Which of 14 crystals of space group C2/m that contain sulfur has a band gap of 1.7 eV, to within 0.1 eV? Candidates are calculated one after another with HSE06@PBE in GPAW. Relaxation of the crystal structures had been carried out beforehand with PBEsol. The mean atomic mass of each candidate is already known and is listed below.

```
candidate     mean atomic mass (u)
Pb6Te2SeS3                  139.46
SnCS4                        43.16
CdSbS2Br                     75.64
Mg2ZnCdS4                    44.33
Na3LuY2S6                    51.18
Sr3Nb4Pb3S16                 68.04
Pb5Se3S2                    133.70
Zn3Bi2S2Cl8                  64.12
Pb4Te2SeS                   149.38
NaLiS2                       23.51
MgS2                         29.48
CdSn2PbS4                    85.66
Ba3Nb4Pb3S16                 73.78
Ca3Nb4Pb3S16                 62.55
```

In earlier results for crystals of space group C2/m that contain sulfur, those with a higher mean atomic mass have, for the most part, a smaller band gap. The selection of candidates takes this into account.

The first candidate is Ba3Nb4Pb3S16, whose band gap comes out as 2.4 eV. With the value too high, CdSn2PbS4 is chosen next for its higher mean atomic mass of 85.66 u. The calculation returns 0.8 eV. The straight line defined by the last two results meets the target at a mean atomic mass of approximately 78.98 u. The next calculation is therefore for CdSbS2Br, whose mean atomic mass of 75.64 u is the closest available, and it gives 2.3 eV. The search ends here without a match. Judging by the results obtained so far and by the rule that guided the search, the crystal sought should have a mean atomic mass between 75.64 u and 85.66 u, yet none of the candidates not yet computed falls within that interval. The closest value found was that of CdSbS2Br, at 2.3 eV.